Thickness of a film with (111) faces as a means to set the density of states near the Fermi level of TaCo3 (Cu3Au type)

PBE calculations with CP2K 2026.2 locate the thickness of a film with (111) faces giving TaCo3 (Cu3Au type) a density of states near the Fermi level of 1.88 states/eV per atom (tolerance 0.03 states/eV per atom). Geometries come from an earlier relaxation with PBEsol. The accessible settings are restricted to 4.1, 6.2, 8.3 and 10.4 Å.

The run at 10.4 Å returns 1.36 states/eV per atom. The first run, at an extreme setting, gave a value too low, so only settings on one side remain. 6.2 Å is next and gives 1.70 states/eV per atom. Moving further in the same direction, to 4.1 Å, yields 1.88 states/eV per atom. This is within tolerance, and the search ends.